**Target volume per atom among crystals of four elements**

Search over 11 crystals of four elements for a volume per atom of 30.19 Å³ within 0.70 Å³. Method: PET-OMAD-S in UPET, one candidate per run. Candidates with their known mean atomic mass:

```
candidate	mean atomic mass (u)
MgZr2PbS6 (Pmm2)	60.63
Li2HgSiSe4 (Ama2)	69.80
AlGa3As2N2 (Cmm2)	51.75
KNa2BN2 (I4/mmm)	20.65
Al2In2As3N (Amm2)	65.30
Mg2HfTiO6 (Fm-3m)	37.10
AlIn3Sb2As2 (C2)	95.60
ZrHfGe2O8 (I-4)	45.25
GeBi2Te2Se2 (Imm2)	129.10
TiTaV2Ge2 (P4mm)	79.33
YSc3In2N6 (C2/m)	44.79
```

Among crystals of four elements, a higher mean atomic mass has mostly gone with a larger volume per atom in earlier results, and the choice follows this.

Start with AlGa3As2N2: 16.24 Å³. Too low. Next is AlIn3Sb2As2, whose mean atomic mass is higher (95.60 u). Result: 29.75 Å³. AlIn3Sb2As2 meets the target with 29.75 Å³, after two runs.